At which share of Sb replaced by P does the shear modulus of AlSb (zinc blende) reach 35.7 GPa, within 0.8 GPa? Calculations with PBEsol in VASP 6.6.1 are used to find out. Runs can be done only at 0, 25, 50, 75 and 100 %, and at no other settings.

The first run, at 75 %, gives 40.1 GPa. This is too high, and the right direction is not yet known. At 25 %, the second run gives 31.9 GPa.

The last two runs, joined by a straight line, suggest about 48 %. At 50 %, the nearest setting on offer, the result is 35.7 GPa. Close enough to 35.7 GPa, so no further runs are needed.